We have 15 crystals that contain aluminium and want the one whose Debye temperature is 346.4 K, give or take 10.0 K. Using MACE-MPA-0 in MACE 0.3.16, we compute the Debye temperature candidate by candidate.

We start from the known mean atomic mass of each candidate:

```
candidate,mean atomic mass (u)
Al3GaPt2 (Pn-3m),90.14
ScHfAlGa (Imma),80.04
TaCrAlC (P6_3mc),67.98
Al5As4P (Imm2),46.56
Al2Ga2Sb3P (P-4m2),73.71
AlGaBiSb (R3m),106.86
Al7Rh3WMo (P312),64.78
Lu2MgAl (Heusler),100.31
Al4CoNi3Si4 (P2_1/m),37.94
Al3InAs2N2 (P3m1),46.70
ScAlSb2O6 (R3m),41.15
Al2Cu2SeS3 (C2),44.53
YSc2AlO6 (P-6m2),30.18
Al4SbAsP2 (Cm),45.82
AlAgTe2 (R3m),97.51
```

Among crystals that contain aluminium, a higher mean atomic mass mostly goes with a lower Debye temperature, according to earlier results. That helps us pick the next candidate.

1. The first candidate, AlAgTe2, comes out at 138.4 K.
2. Below the target, so we choose Al3InAs2N2, whose mean atomic mass of 46.70 u is lower, and obtain 332.1 K.
3. Drawing a straight line through the two latest results, we expect the target near a mean atomic mass of 42.95 u. We take Al2Cu2SeS3 (44.53 u) and get 346.0 K.

So this is the crystal we wanted, and the search ends here.